Using VASP 6.6.1 with PBE+rVV10L, the search determines the strain along [11-20] under uniaxial stress at which the density of Te (P3_121) equals 6.29 g/cm³, within a tolerance of 0.01 g/cm³. Calculations are limited to a fixed set of settings, namely -1.5, -0.75, 0, +0.75 and +1.5 %.

The search begins at 0 %, where the calculation gives 6.34 g/cm³.

The latest result is too high. The next setting is taken from the side indicated by the fact that stretching a crystal usually lowers its density, so the search proceeds to +0.75 %, where the value is 6.32 g/cm³.

From the last two points, a linear estimate places the target at roughly +1.88 %. The run at +1.5 %, the closest setting on offer, returns 6.30 g/cm³.

This meets the target within the allowed tolerance, and the search ends with three runs in total.